At which biaxial strain in the (001) plane does the mean nearest-neighbour distance of Mg10GeBi (C2) reach 3.0060 Å, within 0.0010 Å? Calculations with LDA in SIESTA answer this. Runs can be made at 0, +0.8, +1.6 and +2.4 % only.

The search starts at +1.6 %. This gives 3.0183 Å. This exceeds the target. A second run is needed to find the direction. At 0 %, the value is 3.0325 Å.

A linear estimate from the last two runs puts the target near +2.99 %. The closest setting is +2.4 %, which gives 3.0064 Å. The result lies within the tolerance. No further runs were needed.